We search 13 crystals that contain caesium for one with a minimum direct gap of 1.1 eV, within 0.2 eV, computing candidates one by one with WC in GPAW. Structural relaxation was done separately, with PBEsol. Below, every candidate appears with its known mean atomic mass.

| candidate | structure | mean atomic mass (u) |
|---|---|---|
| CsInTe3 | P2_1/c | 126 |
| CsInSe3 | P2_1/c | 97 |
| CsPbBr3 | I4/mcm | 116 |
| CsMgCl3 | R-3m | 53 |
| Cs3RbIBrCl2 | P4/mmm | 95 |
| Cs2Al2Sb2O7 | P-3m1 | 52 |
| Cs2NaScF6 | Fm-3m | 45 |
| CsO | Immm | 74 |
| Cs2Ni3P2I2 | Fmm2 | 84 |
| CsInS3 | P2_1/c | 69 |
| CsPbBr3 | cubic perovskite | 116 |
| Cs2NaInF6 | Fm-3m | 52 |
| CsInO2 | P6_3/mmc | 70 |

Guiding the search is a trend seen earlier in crystals that contain caesium, whose members with a higher mean atomic mass mostly show a smaller minimum direct gap.

A first run on CsPbBr3 (cubic perovskite) yields 1.4 eV. Too high. Moving to a higher mean atomic mass, we try CsInTe3 (126 u) and get 1.1 eV. With this result, the crystal that was looked for is found after two runs.